The goal is a density of states near the Fermi level of 1.26 states/eV per atom for Fe3Ni5Pt2 (C2/m), within 0.01 states/eV per atom, by adjusting the biaxial strain in the (001) plane. The runs below were done with LDA in SIESTA. Before these calculations, the structures had been relaxed with a different method, PBE. The set of settings is fixed at 0, +1.5, +3 and +4.5 %, and runs outside that set are not possible.

The first run, at 0 %, gives 1.16 states/eV per atom.

The first run used a setting at one end of the range, and its value came out too low. That leaves only the settings on one side, so the next run uses +3 %. It gives 1.23 states/eV per atom.

Fitting a straight line to the last two runs gives roughly +4.3 %. Taking the nearest available setting, +4.5 %, the result is 1.26 states/eV per atom.

That falls within the tolerance around the target, which ends the search.